## Finding the strain along [010] under uniaxial stress at which NiRuSi2 (P2_1) reaches a given transverse strain

Which strain along [010] under uniaxial stress gives NiRuSi2 (P2_1) a transverse strain of −0.33 %, to within 0.07 %? Calculations with r2SCAN in VASP 6.6.1 are used to find out. Consider only -2, -1, +1 and +2 %, since runs at any other setting are not possible here.

The first run, at −2 %, gives 0.72 %. The value so far is too high. Since a crystal that is stretched in one direction usually shrinks across it, the next setting is −1 %. It gives 0.35 %.

From the last two runs, a linear estimate gives +0.8 %. The run at the nearest setting, +1 %, yields −0.34 %. The tolerance is satisfied, and the search is complete.